We want the biaxial strain in the (001) plane at which ZrNiSi2 (Pmn2_1) has a volume per atom of 14.50 Å³, with a tolerance of 0.02 Å³. Each run is a MACE-MPA-0 calculation in MACE 0.3.16. For this question, the set of allowed settings is fixed: -1.6, -0.8, 0, +0.8 and +1.6 %.

Run 1 is at 0 % and gives 14.28 Å³. The next run uses +0.8 % and gives 14.38 Å³. This choice follows from two facts: the value so far is too low, and stretching a crystal usually gives it more volume. A linear estimate from the last two runs puts the target near +1.76 %. We use the closest available setting, +1.6 %. It gives 14.50 Å³. No further runs are needed, because this value is within the tolerance. In total, the search took three runs.